**Dependence of the density of Zr2NbAlO8 (I-4) on strain along [001] under uniaxial stress**

For Zr2NbAlO8 (I-4), the strain along [001] under uniaxial stress is varied until the density lies within 0.005 g/cm³ of 5.727 g/cm³. The density at each setting is calculated with PBEsol in VASP. Runs are available only at -3, -2, -1 and 0 %.

We begin at 0 % and obtain 5.654 g/cm³.

The result so far is too low. Since stretching a crystal usually lowers its density, the next run uses -2 %, which gives 5.724 g/cm³.

The result matches the target of 5.727 g/cm³ within the tolerance, so the search stops after two runs.